Finding the share of In replaced by Al at which GaIn2Se2S (Cm) reaches a target mean nearest-neighbour distance

We search for the share of In replaced by Al at which the mean nearest-neighbour distance of GaIn2Se2S (Cm) equals 2.48 Å within 0.01 Å, using PBE+D3(BJ) in VASP. Runs can only be done at 0, 25, 50, 75 and 100 %. Nothing in between is available.

We start at 50 % and obtain 2.43 Å. Too low so far, and one run alone gives no direction. At 75 %, the second run yields 2.41 Å.

Wrong direction: the next setting is 0 %, on the opposite side, and it yields 2.53 Å. A straight line through the last two runs reaches the target at about 31 %. The nearest available setting is 25 %, which gives 2.48 Å. The target of 2.48 Å is met within the tolerance, and the search finishes after four runs.